## How to search crystals that contain hafnium for a target density

We have 11 crystals that contain hafnium, and we want to find one with a density of 8.98 g/cm³, within 0.10 g/cm³. The density is calculated with PBE+U in Quantum ESPRESSO 7.5, one candidate at a time. The following table gives the mean atomic mass of each candidate. These values are known before the search begins.

| candidate | structure | mean atomic mass (u) |
|---|---|---|
| HfPbO3 | P4mm | 86.74 |
| Hf2TiGeO8 | P2 | 50.46 |
| HfTiSiGeO8 | I-4m2 | 37.92 |
| HfGeO4 | Cmmm | 52.52 |
| HfSiO4 | Cmmm | 45.10 |
| HfTiO4 | Cmmm | 48.39 |
| ZrHfO4 | P-4m2 | 55.62 |
| HfTiO4 | I-4m2 | 48.39 |
| Hf2AgSbO6 | R3 | 68.26 |
| BaSrHfTiO6 | F-43m | 54.73 |
| HfTiPb2O6 | R3m | 73.68 |

When we choose among the candidates, a pattern from earlier results helps. In crystals that contain hafnium, those with a higher mean atomic mass mostly also have a higher density.

1. To begin, we calculate HfGeO4 and obtain a density of 7.70 g/cm³.
2. Too low. So the next pick has a higher mean atomic mass. Hf2AgSbO6, with 68.26 u, gives 7.09 g/cm³.
3. The result for Hf2AgSbO6 moved away from the target, against the rule of thumb. So the mean atomic mass is not all that matters here. We continue the search. Since the value is too low, a crystal with a higher mean atomic mass is chosen next. This is HfPbO3, with 86.74 u, and it gives 9.84 g/cm³.
4. Since the value exceeds the target, the next candidate should have a lower mean atomic mass. The calculation for HfTiPb2O6, whose mean atomic mass is 73.68 u, gives 8.94 g/cm³.

We can stop here: this crystal meets the target of 8.98 g/cm³.